# Searching crystals that contain strontium for a chosen band gap

Among 10 crystals that contain strontium, we look for one with a band gap of 9.1 eV, to within 0.1 eV. Each candidate is calculated in turn with HSE06, using the unnamed plane-wave code. For every candidate we already have the mean atomic mass, and the table gives it.

| candidate | mean atomic mass (u) |
|---|---|
| SrTe (rock salt) | 107.61 |
| SrCl2 (fluorite) | 52.84 |
| SrF2 (fluorite) | 41.87 |
| SrO (P6_3/mmc) | 51.81 |
| SrO (rock salt) | 51.81 |
| NaSrI3 (cubic perovskite) | 98.26 |
| Sr2SO (P4/mmm) | 55.82 |
| Sr2SeO (P4/mmm) | 67.55 |
| SrTe (zinc blende) | 107.61 |
| SrTe (P6_3/mmc) | 107.61 |

Earlier results for crystals that contain strontium show that those with a higher mean atomic mass mostly have a smaller band gap, and this guides the choice. We start with SrTe (rock salt), which gives 2.5 eV. That is too low, so we turn to a crystal with a lower mean atomic mass: SrF2, whose mean atomic mass is 41.87 u. It gives 9.0 eV. That matches the target of 9.1 eV, so this crystal is the one sought.